Calculations with MACE-MPA-0+D3(BJ) in MACE serve to locate the share of Cd replaced by Mg at which ZnCdO2 (P3m1) reaches a lattice parameter a of 3.3954 Å, within 0.0050 Å. Only the settings 0, 25, 50, 75 and 100 % were available for the runs.

The first run, at 75 %, gives 3.3056 Å. This is too low, and one run does not show which way to go, so a second run is made at 100 %. It gives 3.2642 Å. Drawing a straight line through the last two results puts the target at about 21 %. Of the available settings, 25 % is nearest, and it gives 3.3824 Å. The last step went the right way but not far enough, so the next run is at 0 %, further on. It gives 3.4056 Å. The search ends without a match. Settings 0 % and 25 % are neighbours and their results bracket 3.3954 Å, yet both fall outside the tolerance. Of the two, 0 % comes closest at 3.4056 Å. Linear interpolation puts the target at about 11 %.